Calculations with PBE in VASP 6.6.1 are used to find the pressure at which the minimum direct gap of Al3Ga2InN6 (Cm) comes to 2.366 eV, to within 0.020 eV. Calculations are available only at 0, 4, 8 and 16 GPa.

Starting at 8 GPa, the calculation gives 2.163 eV.
The value is lower than the target. To establish which way to proceed, a second calculation is performed at 16 GPa, which yields 2.357 eV.
The run at 16 GPa, giving 2.357 eV, satisfies the target. The search is complete after two runs.